## Density across crystals of space group I-4m2: finding a suitable candidate

The task is to find which of 13 crystals of space group I-4m2 has a density of 5.240 g/cm³, within 0.100 g/cm³. The density is computed with LDA in CP2K 2026.2, one candidate at a time.

Each candidate's mean atomic mass is known beforehand and appears in the table below.

```json
[
  {"candidate": "Sc2GeTe2Se2", "mean atomic mass (u)": 82.2},
  {"candidate": "InGeSbTe4", "mean atomic mass (u)": 117.1},
  {"candidate": "GeBiSbSe4", "mean atomic mass (u)": 102.8},
  {"candidate": "Hg3Te2Se", "mean atomic mass (u)": 156.0},
  {"candidate": "Bi2TeSe2", "mean atomic mass (u)": 140.7},
  {"candidate": "In5As4P", "mean atomic mass (u)": 90.5},
  {"candidate": "Sc3Ti2N3O4", "mean atomic mass (u)": 28.1},
  {"candidate": "YInMoSnS8", "mean atomic mass (u)": 56.2},
  {"candidate": "Zn5TeSe2S2", "mean atomic mass (u)": 67.7},
  {"candidate": "GaIn2N3", "mean atomic mass (u)": 56.9},
  {"candidate": "InGeSbS4", "mean atomic mass (u)": 62.5},
  {"candidate": "Al2InSbP2", "mean atomic mass (u)": 58.7},
  {"candidate": "Sc2GeTe4", "mean atomic mass (u)": 96.1}
]
```

Earlier results for crystals of space group I-4m2 show that those with a higher mean atomic mass mostly have a higher density. We use this to guide the choice of the next candidate. The first candidate is YInMoSnS8, and its density comes out at 3.877 g/cm³. The result falls short, so we pick Sc2GeTe4, with a higher mean atomic mass of 96.1 u. Its result is 5.825 g/cm³. A straight line through the last two results suggests a mean atomic mass near 84.1 u. Sc2GeTe2Se2, at 82.2 u, is the nearest remaining candidate and yields 5.467 g/cm³. According to a straight line through the two most recent results, the target corresponds to a mean atomic mass of about 73.4 u. The candidate closest to this value is Zn5TeSe2S2, with 67.7 u, and it produces 5.216 g/cm³. This is close enough to the target, and the search among the candidates ends here after four runs.